Our target is a density of 6.796 g/cm³, with a tolerance of 0.300 g/cm³. The candidates are 13 crystals of space group R-3m. We compute their densities one by one with PET-OMat-S in UPET 0.3.1.

The mean atomic mass of each candidate is already known. It is listed below.

| candidate | mean atomic mass (u) |
|---|---|
| Li4AsCl | 23.0 |
| Co3Cu | 60.1 |
| Zn4CdFeAu2 | 103.0 |
| Ca2Hg3Ge | 125.8 |
| ZrVN2 | 42.5 |
| Ti3Co4Cu | 55.4 |
| KInS2 | 54.5 |
| Lu3N2 | 110.6 |
| SiGe5N8 | 35.9 |
| TiCdBi2 | 144.6 |
| Nb2C | 65.9 |
| NaCrS2 | 34.8 |
| Ni3Cu3Si2 | 52.9 |

We can use a trend found in earlier results for crystals of space group R-3m. In these crystals, the density is mostly higher where the mean atomic mass is higher. That guides our choice.

Step 1: calculate Ni3Cu3Si2. The result is 7.758 g/cm³. The last result lies above the target. We pick ZrVN2, since its mean atomic mass of 42.5 u is lower. Its result is 6.701 g/cm³. This is within the tolerance. So this crystal is the one we were looking for.